### Screening crystals that contain bismuth by maximum zone-centre phonon frequency without LO shift

We set out to find which of 11 crystals that contain bismuth has a maximum zone-centre phonon frequency without LO shift of 161.9 cm⁻¹, within 20.0 cm⁻¹, calculating the maximum zone-centre phonon frequency without LO shift with MACE-MPA-0 in MACE 0.3.16 for one candidate at a time. The following table lists the candidates together with their mean atomic mass, known in advance.

| candidate | mean atomic mass (u) |
|---|---|
| Ge2Bi2Te5 (Cm) | 133 |
| CuAuSn6Bi2 (C2) | 139 |
| CaAg4Bi2 (R-3m) | 127 |
| Ba2NbBiO6 (P4/mmm) | 67 |
| Bi4SbIO4 (C2/m) | 115 |
| LiBiO3 (R-3c) | 53 |
| K2NbBiO6 (R3) | 48 |
| CsRbAgBiCl6 (F-43m) | 75 |
| LiHf2BiO6 (R3) | 67 |
| LuAlBi2O6 (P4/mmm) | 72 |
| RbBiSe2 (R-3m) | 113 |

For crystals that contain bismuth, previous results indicate that the maximum zone-centre phonon frequency without LO shift tends to be lower where the mean atomic mass is higher, and the choice of the next candidate followed this trend.

The first candidate was Bi4SbIO4, whose maximum zone-centre phonon frequency without LO shift came out as 434.7 cm⁻¹.

This is too high, so we turned next to a crystal with a higher mean atomic mass, namely CuAuSn6Bi2, whose mean atomic mass is 139 u. It gave 129.3 cm⁻¹.

Drawing a straight line through the two most recent results points to a mean atomic mass of roughly 136 u. Among the candidates left, Ge2Bi2Te5 lies closest, at 133 u, and its calculation returned 155.7 cm⁻¹.

The search therefore stopped with this crystal as the one being looked for.